# BaSrHf2O6 (Imm2): the pressure needed for a wanted minimum direct gap

At which pressure does the minimum direct gap of BaSrHf2O6 (Imm2) reach 4.13 eV, within 0.01 eV? I answer this with WC calculations in Quantum ESPRESSO 7.5. The crystal structures were relaxed beforehand with r2SCAN. I can run calculations only at the following settings: 0, 5, 10 and 20 GPa.

Starting at 5 GPa, I get 4.05 eV. This is too low. A single run does not tell me the direction, so I add a run at 20 GPa and get 4.13 eV. It matches the target of 4.13 eV within the tolerance. Search complete.